We want to find the biaxial strain in the (0001) plane at which YB2 (P6/mmm) has a minimum optical phonon frequency of 337.17 cm⁻¹, within 0.50 cm⁻¹. To find it, we use calculations with PBE, carried out in CP2K 2026.2. Calculations are available only at the following settings: -1, 0, +1 and +2 %.

We start at 0 % and obtain 345.96 cm⁻¹.

The value is too high. Since one run cannot tell us in which direction to move, we try a second setting, +2 %, and obtain 337.03 cm⁻¹.

The result lies within the tolerance, so no further runs are needed.

An interpolation between the runs places a value of exactly 337.17 cm⁻¹ at roughly +1.97 %.